The aim is a minimum direct gap of 2.291 eV for MgO (rock salt), within 0.008 eV, by changing the thickness of a film with (110) faces. Each setting was calculated with MS2, using VASP 6.6.1. The crystal structures themselves had been relaxed beforehand with a different method, PBE. Keep in mind that we can only run the calculations at 6, 9, 12 and 15 Å, so the answer has to be one of those settings.

I started at 9 Å, which gives 2.226 eV. The value is too low, but a single run cannot show which way the setting should change. A second run at 12 Å gives 2.286 eV. This result is within the tolerance, which ends the search.